At what biaxial strain in the (001) plane does the minimum direct gap of Y2Tl2S3O (Pm) reach 2.106 eV, within 0.008 eV? Calculations with r2SCAN+rVV10 in VASP answer this. PBEsol was used for the preceding structure relaxation. Only -2, -1, 0, +1 and +2 % can be used as settings.

At 0 %, the first result is 2.163 eV. Too high. A single run cannot show the direction, so -2 % is tried next. It gives 2.088 eV. Since the target falls between the values at -2 % and 0 %, the next setting is -1 %. It gives 2.129 eV. The search ends without a match. The target of 2.106 eV falls between the results for the neighbouring settings -2 % and -1 %. Neither result is within the tolerance. The best is -2 %, with 2.088 eV. A straight line between them would reach the target at about -1.6 %.